## Searching among crystals that contain lutetium for a chosen longitudinal speed of sound

The question here is which of 13 crystals that contain lutetium has a longitudinal speed of sound of 7.5 km/s, to within 0.2 km/s. I calculated the longitudinal speed of sound of the candidates one after another with MACE-MPA-0, using MACE.

The table below gives the known mean atomic mass of every candidate.

| candidate | structure | mean atomic mass (u) |
|---|---|---|
| LuSc3AlN5 | R3m | 40.69 |
| Lu2Si2O7 | Fd-3m | 47.10 |
| Lu2PN | P4/mmm | 98.73 |
| Lu2Se2S | P-6m2 | 107.99 |
| LuTaO4 | P1 | 69.99 |
| Lu2Si3N4O3 | P-42_1m | 44.85 |
| LuY3O6 | R3 | 53.77 |
| Rb2LaLuS4 | C2/m | 76.63 |
| LaLuSc2O6 | P-3m1 | 49.98 |
| LuYSc2O6 | R3 | 44.98 |
| LuYHg6 | R-3m | 183.43 |
| LuYO3 | Cm | 62.37 |
| LuNbSi2O8 | I-4m2 | 37.67 |

Earlier results for crystals that contain lutetium show that those with a higher mean atomic mass mostly have a lower longitudinal speed of sound. I used this trend to guide the choice of candidates. The search opened with Lu2Si3N4O3, which yielded 6.4 km/s. This is too low, so I turned to a crystal with a lower mean atomic mass: LuNbSi2O8, whose mean atomic mass is 37.67 u. It gave 7.5 km/s. This matches the target of 7.5 km/s within the tolerance, so the search ended here after two runs.